We determine, with PBEsol calculations in VASP 6.6.1, the pressure that brings the lattice parameter a of SrBi (Cmcm) to 4.726 Å within 0.009 Å. Calculations are available only at 0, 1.5, 3 and 6 GPa.

At 0 GPa, the first run yields 4.804 Å. It is known that pressure usually shortens the lattice parameters. With the value so far too high, the search moves to 3 GPa, which yields 4.700 Å. With the target bracketed by the runs at 0 GPa and 3 GPa, the next setting is 1.5 GPa, which gives 4.743 Å. No setting meets the target. The target lies between the results for the neighbouring settings 1.5 GPa and 3 GPa, but neither is within the tolerance. The closest is 1.5 GPa, with 4.743 Å. Linear interpolation between the two results reaches 4.726 Å at about 2.1 GPa.